Out of 10 crystals that contain silicon, I looked for one with an elastic constant C13 of 38.93 GPa, within 4.00 GPa. Each candidate was calculated in turn using PBEsol in VASP 6.6.1.

Values of the volume per atom from earlier calculations are available for all the candidates and are listed in the table.

```
candidate,structure,volume per atom (Å³)
TiTaSi2,P4/mmm,16.34
Si3Sn,P-3m1,23.27
AlSiCN,P3m1,10.43
HfSi4C5,I-4,11.29
Si2PbC3,P3m1,12.71
NbSiC2,P-4m2,12.22
HfWSi,P3m1,17.38
La2CdSiO6,R-3,12.23
NbSi2,P6_222,14.37
SiGe2,I4_1/amd,21.72
```

Among crystals that contain silicon, previous results show that the elastic constant C13 is mostly lower where the volume per atom is larger, so the choice was guided by the volume per atom.

1. The search started with HfWSi, giving an elastic constant C13 of 149.87 GPa.
2. The value is above the target, so the next candidate has a larger volume per atom. This is Si3Sn (23.27 Å³), which gives 32.32 GPa.
3. The last two results give a linear estimate of about 22.94 Å³ for the volume per atom. Among those left, SiGe2 comes nearest at 21.72 Å³, and its result is 49.74 GPa.

The closest result obtained was 32.32 GPa, for Si3Sn. According to the trend in the results and the guiding rule, a volume per atom between 21.72 Å³ and 23.27 Å³ would be needed, but no candidate left to try had a value in that range, and so the search was brought to an end at this point.